**Which of the crystals that contain sulfur has the wanted Debye temperature?**

Which of 10 crystals that contain sulfur has a Debye temperature of 326.6 K, within 6.0 K? To answer this, we calculate the Debye temperature with Stillinger-Weber in LAMMPS 22 Jul 2025, one candidate at a time. The table below gives the known mean atomic mass of each candidate.

```
candidate             mean atomic mass (u)
Zn6Cd6TeSe2S9 (P31m)                 68.37
Hg6TeSe4S (P3m1)                    139.92
Cd4Te2SeS (Pmm2)                    101.98
Zn3Hg3TeS5 (P3m1)                    90.48
Zn5CdTe5S (P3m1)                     92.45
Zn4TeS3 (Amm2)                       60.66
Hg4Se3S (P-43m)                     133.92
ZnCd4Te2Se2S (Cm)                    96.02
Zn2Cd4Se3S3 (P3m1)                   76.12
Hg3SeS2 (Imm2)                      124.14
```

For crystals that contain sulfur, a higher mean atomic mass has mostly gone together with a lower Debye temperature in earlier results. We use this to decide which candidate to try. Our first choice is Cd4Te2SeS, and its Debye temperature turns out to be 225.7 K. That is too low, so the next candidate should have a lower mean atomic mass: Zn6Cd6TeSe2S9, at 68.37 u. It gives 321.8 K. Since the result lies within the tolerance of the target, this is the crystal we were searching for.